The aim is to find the share of As replaced by P that gives AlAsO4 (I-4) a lattice parameter a of 5.139 Å, within 0.004 Å. This is worked out with a series of calculations using MACE-MPA-0 in MACE 0.3.16. Runs are possible at 0, 25, 50, 75 and 100 %, and at no other settings.

The first run, at 25 %, gives 5.203 Å. The value is above the target, and it is not yet clear which way the setting should change. At 0 % the result is 5.238 Å.

The linear estimate from the last two runs is about 71 %. The nearest setting to that is 75 %, and the run there gives 5.147 Å. That step went the right way but not far enough, so the next run is at 100 %, further on. It gives 5.137 Å. This meets the target of 5.139 Å within the tolerance, so no further runs are needed. In all, the search took four runs.